## Identifying, among crystals that contain barium, a crystal with a specified formation energy

Among 12 crystals that contain barium, a crystal is sought with a formation energy of −0.4076 eV/atom, within a tolerance of 0.0800 eV/atom. The formation energy of each candidate is calculated in turn with r2SCAN, using the unnamed plane-wave code. The mean atomic mass of each candidate, already known, is listed in the following table.

```
candidate,structure,mean atomic mass (u)
Ba6Pt5O15,R32,78.44
BaLaAgTeO6,F-43m,60.77
Ba3Zr2S7,I4/mmm,68.24
BaZr2SnO6,I-42m,53.45
BaNaNb2O6,P4/mmm,44.21
BaNa2SiSe4,I-42m,65.91
BaMgCd4Sb4,P2/m,109.83
BaSrHfNbO6,F-43m,59.23
Ba2SrV3O9,P-3m1,43.94
Ba3HfTi2O9,Cmmm,55.35
Ba2CaTi3O9,Cmmm,40.16
BaSrCa2Ti4O12,I4/mmm,34.43
```

Among crystals that contain barium, a higher mean atomic mass has in earlier results mostly gone together with a higher formation energy. The search draws on this tendency.

The first calculation, for Ba6Pt5O15, gives a formation energy of −1.7525 eV/atom.

Since the value falls short of the target, the next candidate should have a higher mean atomic mass. The choice falls on BaMgCd4Sb4 (109.83 u), which gives −0.4229 eV/atom.

The result matches the target of −0.4076 eV/atom, so this crystal is the one sought.